## Finding the strain along [001] under uniaxial stress that gives Si2SnO6 (C2) a wanted volume per atom

The task: find the strain along [001] under uniaxial stress at which Si2SnO6 (C2) has a volume per atom of 14.83 Å³, to within 0.01 Å³. Each run is a MACE-MPA-0 calculation in MACE. Only the settings -2, -1, 0, +1 and +2 % are available for runs.

Start with 0 %: the result is 14.90 Å³. The value is too high. Since stretching a crystal usually gives it more volume, the next setting to try is −1 %, which gives 14.83 Å³. That is close enough to the target of 14.83 Å³, and we are done after two runs.